A search was made for the strain along [100] under uniaxial stress that brought the Fermi velocity of Ti2AlCu (Cmmm) to 2.802 ×10⁵ m/s, within 0.010 ×10⁵ m/s, using calculations with PBE in SIESTA. No settings other than 0, +1.2, +2.4 and +3.6 % could be used for the runs.

A first calculation was carried out at 0 % and gave 2.872 ×10⁵ m/s.

Because the opening run sat at an extreme of the range and its result exceeded the target, the search continued from the one side left open. Setting +1.2 % was tried next and yielded 2.799 ×10⁵ m/s.

This value satisfied the tolerance set for the target, and the search finished after two runs in total.

From interpolation between the results, the value of 2.802 ×10⁵ m/s itself would be obtained at roughly +1.15 %.